At which biaxial strain in the (0001) plane does MgZnO2 (P3m1) have an effective hole mass of 1.022 mₑ, to within 0.005 mₑ? Calculations with PBE in SIESTA are used to answer this. As input, the calculations used structures previously relaxed with LDA. At present, the calculations can be carried out at -3, -1.5, 0, +1.5 and +3 % only.

The first run, at 0 %, gives 1.049 mₑ.

Since the value is too high and a single run gives no direction, -3 % is tried next, with a result of 1.012 mₑ.

From the last two runs, a straight line puts the target at about -2.2 %. Closest to that is -1.5 %, with a result of 1.024 mₑ.

Here the result falls within the tolerance around the target 1.022 mₑ, and the search ends.